### A crystal with a wanted effective hole mass among crystals that contain indium

Problem: which of 9 crystals that contain indium has an effective hole mass of 0.112 mₑ, within 0.010 mₑ? The effective hole mass is calculated for one candidate at a time with PBEsol in Elk.

The band gap of each candidate is known from earlier calculations and is listed in the table below.

| candidate | structure | band gap (eV) |
|---|---|---|
| GaInSeS | Pm | 0.771 |
| Al2InAs3 | I-4m2 | 0.977 |
| AlInAsP | Pmm2 | 1.021 |
| AlInP2 | P3m1 | 1.383 |
| InAlSb2 | P3m1 | 0.397 |
| ScInN2 | R-3m | 1.830 |
| GaInO3 | R-3 | 1.672 |
| InP | wurtzite | 0.641 |
| ScIn2N3 | P-3m1 | 1.192 |

Since earlier results for crystals that contain indium show that a larger band gap mostly comes with a larger effective hole mass, the band gap serves as a guide. To start, we take GaInSeS, which gives 0.429 mₑ. To bring the result down, the search picks a crystal with a smaller band gap: InAlSb2 (0.397 eV). It gives 0.083 mₑ. As the value falls short of the target, the next candidate should have a larger band gap. This is InP, at 0.641 eV, which gives 0.144 mₑ. In this exercise the search finds no crystal. The results so far, read with the guiding rule, narrow the band gap of the wanted crystal to the range from 0.397 eV to 0.641 eV. No untried candidate has a value in that range. The best result, 0.083 mₑ, belongs to InAlSb2.